At which biaxial strain in the (001) plane does the density of KCdSb (P4/nmm) reach 5.31 g/cm³, within 0.01 g/cm³? We answer this with LDA calculations in SIESTA 5.4.2. The accessible settings are restricted to -3, -2, -1 and 0 %.

The search begins at -1 %, with a result of 5.19 g/cm³. The value obtained so far is too low. It is known that stretching a crystal usually lowers its density, so the search moves to -3 % and obtains 5.31 g/cm³. This value falls inside the tolerance, which concludes the search.